# Tuning the density of ZrTiSi4 (Pmmn) by biaxial strain in the (010) plane

Question: at which biaxial strain in the (010) plane does the density of ZrTiSi4 (Pmmn) reach 4.67 g/cm³, within 0.01 g/cm³? Calculations with LDA in VASP 6.6.1 are used to answer it. Only the following settings can be checked: 0, +1, +2 and +3 %.

First, at +3 %: 4.47 g/cm³. So far the value is too low, and stretching a crystal usually lowers its density. On that basis +1 % is next. Outcome: 4.60 g/cm³. On a linear estimate the target lies at about -0.1 %. Running at the nearest available setting, 0 %, yields 4.67 g/cm³. This lies within tolerance of the target of 4.67 g/cm³, and the search ends after three runs.